Zr3Ta2CrC6 (P3m1): the strain along [1-100] under uniaxial stress that gives a maximum atomic spin moment of 1.481 μB within 0.007 μB is sought. Each run uses PBEsol in GPAW. We can compute at -3.6, -2.4, -1.2 and 0 %, and at no setting in between.

First run at 0 % gives 1.622 μB. Starting at an end of the range gave a value that was too high. That leaves settings on one side only. The next run uses −2.4 % and gives 1.540 μB. Straight-line estimate: −4.1 %. Next run at −3.6 %, the nearest available, returns 1.481 μB. This result is close enough to 1.481 μB, and the search ends.